The task was to find the strain along [1-100] under uniaxial stress that brought the minimum direct gap of GaSe (P-6m2) to 1.742 eV, within 0.020 eV. Calculations were done with r2SCAN+D3(BJ) in VASP. The search was limited to the settings for which runs were possible, namely -3.6, -2.4, -1.2 and 0 %.

We started at 0 %, which gave 1.438 eV. Because the first run, at an extreme setting, already gave a value that was too low, the search could only move in one direction. -1.2 % came next and gave 1.554 eV. Following a straight line through the previous two runs to about -3.1 %, we ran at the nearest setting, -3.6 %, and obtained 1.743 eV. That result lay close enough to the target of 1.742 eV, so no further runs were made.

The table below lists all runs described above, in the order in which they were made.

| strain (%) | minimum direct gap (eV) |
|---|---|
| 0 | 1.438 |
| -1.2 | 1.554 |
| -3.6 | 1.743 |